### Search over strain along [0001] under uniaxial stress for a target minimum direct gap of Sc5Al2N7 (R-3m)

For Sc5Al2N7 (R-3m), the question was at which strain along [0001] under uniaxial stress its minimum direct gap would equal 1.194 eV, within 0.006 eV. It was answered with PBEsol calculations run in CP2K. Relaxed structures were taken from prior PBE calculations. No runs were possible at settings other than -1, 0, +1 and +2 %.

A first run was made at 0 %, giving 1.229 eV. The value was above the target. With only one run the direction was unknown, so a second run followed at +1 %, giving 1.190 eV.

That value was close enough to 1.194 eV, and the search stopped there, having taken two runs. Exactly 1.194 eV would have been reached at about +0.90 %, interpolating between the runs.